Among 11 crystals of three elements, one with a density of states near the Fermi level of 0.249 states/eV per atom (tolerance 0.030 states/eV per atom) is sought. Each candidate is calculated separately, LDA in VASP 6.6.1. Before the calculations, each structure was relaxed using rev-vdW-DF2. The mean atomic mass is already known for every candidate:

| candidate | mean atomic mass (u) |
|---|---|
| AlPN2 (Pmma) | 21.49 |
| WSnTe4 (P-6m2) | 135.49 |
| B2AsN (P3m1) | 27.64 |
| TiPbTe3 (R3m) | 127.57 |
| ZrMoTe4 (P-6m2) | 116.26 |
| SiSI2 (C2/m) | 78.49 |
| WPF (P-6m2) | 77.94 |
| WBiF (P-6m2) | 137.27 |
| Al4SnC2 (R3m) | 35.81 |
| WAsF (P-6m2) | 92.59 |
| Ti2Ge2Te5 (P-3m1) | 97.67 |

The choice of candidates follows a trend seen earlier for crystals of three elements. Those with a higher mean atomic mass mostly have a higher density of states near the Fermi level.

ZrMoTe4 is calculated first and gives 0.346 states/eV per atom. Too high. Ti2Ge2Te5, whose mean atomic mass is 97.67 u, is lower in mean atomic mass and gives 0.756 states/eV per atom. The result for Ti2Ge2Te5 moved away from the target, against the rule of thumb. Mean atomic mass is not all that counts. The search continues. To bring the value down, Al4SnC2 is chosen for its lower mean atomic mass (35.81 u). Result: 0.229 states/eV per atom. This crystal matches the target within the tolerance, which ends the search after three runs.